Search among 9 films with (11-20) faces for an electron affinity of 2.764 eV within 0.100 eV, calculating one candidate at a time with PBE0 in the unnamed plane-wave code. Structures were relaxed beforehand with PBE.

Each candidate already has a calculated band gap, listed below.

\begin{tabular}{lrrr}
\hline
candidate & crystal structure & film & band gap (eV) \\
\hline
Ga5As2P3(11-20) & R3m & 5.9 Å & 1.69 \\
Cd3Hg2SeS4(11-20) & R3m & 8.5 Å & 2.65 \\
Si5Sn(11-20) & P3m1 & 6.0 Å, H-capped & 2.80 \\
Zn2Cd2Te3Se(11-20) & R3m & 11.1 Å & 2.72 \\
KYF4(11-20) & R-3m & 10.1 Å & 8.94 \\
Al2Ga2SbAs3(11-20) & R3m & 10.4 Å & 1.84 \\
Sc2SeC(11-20) & R3m & 11.4 Å & 2.53 \\
Ga3InSb4(11-20) & R3m & 11.2 Å & 1.61 \\
Ga4SbAsP2(11-20) & R3m & 10.2 Å & 1.90 \\
\hline
\end{tabular}

For films with (11-20) faces, earlier results link a larger band gap mostly to a smaller electron affinity, which guides the next choice.

First candidate: Zn2Cd2Te3Se(11-20), electron affinity 3.456 eV. The result is too high, so Si5Sn(11-20) follows, its band gap larger at 2.80 eV. Result 2.807 eV. That meets the target. The search ends with this crystal after two runs.